Search among crystals of four elements for a target Young's modulus

Which of 10 crystals of four elements has a Young's modulus of 181 GPa, within 5 GPa? To answer this, PET-OMat-S+D3(BJ) calculations in UPET were run for one candidate at a time.

The mean nearest-neighbour distance of each candidate was known from earlier calculations and is listed below.

| candidate | structure | mean nearest-neighbour distance (Å) |
|---|---|---|
| ScAlInN3 | Cm | 1.9864 |
| Zn3HgSeS3 | P3m1 | 2.3727 |
| SnSb2Te2Se2 | R3m | 2.9305 |
| GeSnSe2S2 | Pm | 2.5314 |
| AlIn3Sb3As | R3m | 2.6411 |
| RbKLa2Se4 | C2/m | 3.0983 |
| Na2SnTeO6 | R-3 | 2.0207 |
| TiWBi2O8 | C2 | 1.9631 |
| Sc2Al3InN6 | P31m | 1.9442 |
| Sc4Al2GaN7 | R3m | 2.1430 |

Earlier data on crystals of four elements linked a larger mean nearest-neighbour distance with a lower Young's modulus in most cases. This relation, limited to crystals of four elements, directed the search. For RbKLa2Se4, the first candidate, the result was 50 GPa. Too low. A smaller mean nearest-neighbour distance was sought, and GeSnSe2S2, at 2.5314 Å, gave 47 GPa. The result for GeSnSe2S2 moved away from the target, against the rule of thumb, so the mean nearest-neighbour distance was not all that counted. The search continued. Since the value fell short of the target, TiWBi2O8 was chosen for its smaller mean nearest-neighbour distance of 1.9631 Å. Its result was 153 GPa. Below target, so the search moved to a smaller mean nearest-neighbour distance: Sc2Al3InN6 (1.9442 Å) gave 180 GPa. It matched 181 GPa within the tolerance, which identified it as the crystal looked for. The search took four runs.